Which of these 14 crystals of space group P4/mmm has a formation energy of −0.4464 eV/atom, within 0.1000 eV/atom? To find out, we calculate the formation energy candidate by candidate, with SevenNet-l3i5 in SevenNet 0.13.0.

The following table gives the mean nearest-neighbour distance for each candidate, as obtained in earlier calculations.

```
candidate,mean nearest-neighbour distance (Å)
Mg3Ag2P2Se,2.69
TiAlCo2,2.53
TaNb4Mo5,2.81
SrAl2PbO6,2.07
TaO2F,1.97
SrCaNb2O6,2.20
InAuSe,2.84
BaZn4Si3,2.66
Sr2CaRu3O9,2.14
Ti2GePbO6,2.11
ScVZn2,2.72
TaAl2Cu,2.74
Pb4Se3S,3.05
Ga2Pt,2.63
```

Earlier results for crystals of space group P4/mmm show that those with a larger mean nearest-neighbour distance mostly have a higher formation energy. We use this to guide the choice of candidates. The calculation for Sr2CaRu3O9 comes first and gives −1.7046 eV/atom. That lies below the target, so we look for a larger mean nearest-neighbour distance. The choice is TiAlCo2, whose mean nearest-neighbour distance is 2.53 Å, and the result is −0.5970 eV/atom. From a linear estimate based on the last two runs, the target should lie at a mean nearest-neighbour distance near 2.58 Å. The closest candidate left is Ga2Pt, with 2.63 Å. Its result is −0.3983 eV/atom. Since this falls within the tolerance, this crystal is the answer, found after three runs.